For ThB6 (Pm-3m), the biaxial strain in the (001) plane that gives a strain normal to the plane of -0.74 % within 0.07 % is determined with MACE-MPA-0, using MACE. Only the settings -1.6, -0.8, +0.8 and +1.6 % are available for runs.

The initial calculation is performed at +0.8 % and yields -0.36 %.

The value obtained so far is too high. Since a crystal that is stretched in a plane usually gets thinner across it, +1.6 % was run next, and -0.72 % was obtained. The result is close enough to -0.74 %, so the search is ended. In total, two runs were made.